### Matching a target formation energy within crystals of space group I422

Question: which of the 12 crystals of space group I422 reaches a formation energy of -0.537 eV/atom, within 0.020 eV/atom? It is answered by calculating one candidate at a time with PBE in VASP.

Given data: the mean nearest-neighbour distance of every candidate, taken from earlier calculations.

```
candidate     mean nearest-neighbour distance (Å)
BaSrCu4B4O12                               1.6080
ZnAl4Pd                                    2.6220
In4CuPd                                    2.8264
In4CuAu                                    2.8812
YGa3Te4                                    2.9334
NiHgPb4                                    3.0310
In4NiAg                                    2.8430
In4NiCu                                    2.7721
Al4NiPt                                    2.5660
Al4CuPt                                    2.5884
MnAl4Au                                    2.6263
YIn3Te4                                    3.1236
```

Since earlier results for crystals of space group I422 mostly pair a larger mean nearest-neighbour distance with a higher formation energy, this trend directs the search.

First comes ZnAl4Pd. Its formation energy is -0.282 eV/atom. To bring the value down, Al4NiPt is taken next, since its mean nearest-neighbour distance is smaller (2.5660 Å). The result is -0.583 eV/atom. The result lies below the target, so Al4CuPt, whose mean nearest-neighbour distance is larger at 2.5884 Å, is tried. It gives -0.450 eV/atom. Result: no crystal found. From the results so far and the rule that guided the search, the wanted crystal should have a mean nearest-neighbour distance between 2.5660 Å and 2.5884 Å, yet none of the untried candidates falls in that range. The closest result was that of Al4NiPt, with -0.583 eV/atom.